For InBO3 (R-3c), find the biaxial strain in the (10-10) plane at which the density comes to 5.59 g/cm³ within 0.01 g/cm³. Each run is a calculation with PET-OMAD-S in UPET. Runs can be done only at -4.5, -3, -1.5 and 0 %.

At 0 %, the first run gives 5.49 g/cm³.
So far the result is too low, and stretching a crystal usually lowers its density. This points to −3 % as the next setting. It gives 5.68 g/cm³.
A straight line through the last two runs reaches the target at about −1.6 %. The nearest available setting is −1.5 %, which gives 5.59 g/cm³.
Since this lies within the tolerance of the target value, no further runs are needed.